### The pressure required for a target mean nearest-neighbour distance in Sr2MgWO6 (I4/m)

A series of PBE calculations with VASP 6.6.1 was used to identify the pressure at which the mean nearest-neighbour distance of Sr2MgWO6 (I4/m) comes to 2.0595 Å, within 0.0030 Å. Calculations are available only at the following settings: 0, 5, 10 and 20 GPa.

At 0 GPa, the calculation gives 2.0915 Å. Because pressure usually brings the atoms closer together, a value that is too high indicates on which side the target lies. The next run was therefore made at 5 GPa and yielded 2.0738 Å.

From a linear estimate based on the last two runs, the target should be reached near 9.0 GPa. The run at 10 GPa, the nearest available setting, gives 2.0581 Å. This agrees with the target of 2.0595 Å within the tolerance, and the search ends after three runs.